**Finding the right biaxial strain in the (100) plane for the mean nearest-neighbour distance of Zn3CdHg2O6 (Cm)**

You wanted to know what biaxial strain in the (100) plane brings the mean nearest-neighbour distance of Zn3CdHg2O6 (Cm) to 2.0407 Å, give or take 0.0009 Å. I ran PBEsol calculations in VASP 6.6.1 to find out. The calculations can only be run at -3, -1.5, 0, +1.5 and +3 %.

The first run, at 0 %, gave 2.0380 Å. So far the value had come out too low. As stretching a crystal usually moves its atoms apart, the sensible next step was +1.5 %, and that run gave 2.0426 Å. None of the available settings gets within the tolerance. The target of 2.0407 Å sits between the results for 0 % and +1.5 %, adjacent settings, and the better of them is +1.5 % with 2.0426 Å. A linear interpolation suggests the target would be reached at about +0.9 %.